The task here is to find the strain along [001] under uniaxial stress at which AlAs (zinc blende) has a mean nearest-neighbour distance of 2.428 Å, allowing 0.001 Å either way. The calculations use GFN1-xTB in tblite 0.8.0. For this question, I am limited to 0, +1.5, +3 and +4.5 %.

The first run, at 0 %, gives 2.416 Å. My result is too low at this point. Since stretching a crystal usually moves its atoms apart, the next setting should be +3 %. It gives 2.423 Å. From the last two runs, a straight line suggests about +5.1 %. I take +4.5 %, the nearest available setting, which gives 2.427 Å. That is close enough to the target of 2.428 Å, and I stop after three runs.